### The mean nearest-neighbour distance of ThAu (Cmcm) as a function of biaxial strain in the (001) plane

For ThAu (Cmcm), which biaxial strain in the (001) plane brings the mean nearest-neighbour distance to 3.0222 Å, give or take 0.0006 Å? We find out by running r2SCAN in VASP. Keep in mind that the runs are limited to 0, +0.5, +1 and +1.5 %.

At +1.5 %, the first result is 3.0093 Å.

We started at the edge of the range and landed too low. From here the search can only go one way, so we try +1 %. This gives 3.0134 Å.

From a linear estimate, the target should lie near -0.07 %. The closest setting available is 0 %, giving 3.0220 Å.

This is within the tolerance, and no further runs are needed.